**Exercise: a search through crystals that contain gallium for a chosen band gap**

The task is to find, among 10 crystals that contain gallium, a crystal whose band gap is 0.6 eV within 0.1 eV. We use PW91 in SIESTA 5.4.2 and calculate one candidate after the other. The atomic positions and cell shapes were relaxed with PBE first.

The table below lists the mean atomic mass of each candidate, which is already known.

| candidate | structure | mean atomic mass (u) |
|---|---|---|
| GaInTeSe | Amm2 | 97.8 |
| GaInO3 | R32 | 46.5 |
| Al3GaInAs5 | R3m | 64.0 |
| GaAlSb2 | P3m1 | 85.1 |
| ZnGa2S4 | I-4 | 47.6 |
| Al3GaIn4N8 | Cm | 45.1 |
| La2AlGa3Ni2 | Cmmm | 78.9 |
| Ga2O3 | Ia-3 | 37.5 |
| Al3GaInN5 | R3m | 33.6 |
| GaAlN2 | P3m1 | 31.2 |

For crystals that contain gallium, a higher mean atomic mass mostly goes with a smaller band gap, according to earlier results. This helps us decide which candidate to try.

First we calculate La2AlGa3Ni2 and obtain 0.0 eV. Too low. Next is Al3GaInAs5, whose mean atomic mass is lower, at 64.0 u. Its result is 0.4 eV. Fitting a straight line through the last two results, the target lies near a mean atomic mass of 56.5 u. So we try ZnGa2S4, with a mean atomic mass of 47.6 u, and obtain 2.3 eV. This is where the search stops without a match. Going by the results so far and the rule we used to pick candidates, the crystal we want should have a mean atomic mass between 47.6 u and 64.0 u. None of the untried candidates falls in that window. The closest we got was Al3GaInAs5, with 0.4 eV.